We look for a crystal with a minimum optical phonon frequency of 113.4 cm⁻¹ within 4.0 cm⁻¹ among 14 crystals that contain zinc. Each candidate gets its own MACE-MPA-0+D3(BJ) calculation in MACE 0.3.16. For each candidate, the table gives the mean nearest-neighbour distance known from earlier calculations.

| candidate | structure | mean nearest-neighbour distance (Å) |
|---|---|---|
| Zn3Hg3Te5Se | P3m1 | 2.676 |
| Mg3Zn2CdTe6 | P3m1 | 2.725 |
| MgZnAl4O8 | F-43m | 1.927 |
| ScZnAlO4 | R3m | 1.969 |
| ScZnAlO4 | Imma | 1.967 |
| Mg4Zn3O7 | R-3m | 2.116 |
| ZnSnSbP | I2_12_12_1 | 2.487 |
| MgSc4ZnO8 | F-43m | 2.053 |
| MgZn2CdO4 | R3m | 2.002 |
| ZnSnSe2 | R3m | 2.550 |
| MgZnI4 | P2/m | 2.867 |
| Zn3Hg3Te5S | P3m1 | 2.654 |
| Zn2TeSe | P3m1 | 2.504 |
| SrZn2O3 | Immm | 2.122 |

For crystals that contain zinc, earlier results link a larger mean nearest-neighbour distance mostly to a lower minimum optical phonon frequency. We pick candidates with this in mind. ScZnAlO4 (Imma) comes first. Its minimum optical phonon frequency is 124.9 cm⁻¹. We need a larger mean nearest-neighbour distance and take MgSc4ZnO8, with 2.053 Å. It returns 112.0 cm⁻¹. The result satisfies the target 113.4 cm⁻¹, so the search ends here. It takes two runs.